We look for the biaxial strain in the (100) plane that brings the mean nearest-neighbour distance of NaLiMg2F6 (Amm2) to 1.996 Å within 0.001 Å, using r2SCAN in VASP. Only -2, -1, 0, +1 and +2 % are available as settings for the runs.

A first run at 0 % returns 1.999 Å. We know that stretching a crystal usually moves its atoms apart. With the current value too high, this points to -1 %, which yields 1.996 Å. This matches the target 1.996 Å within the tolerance, so no further run is needed. The search uses two runs.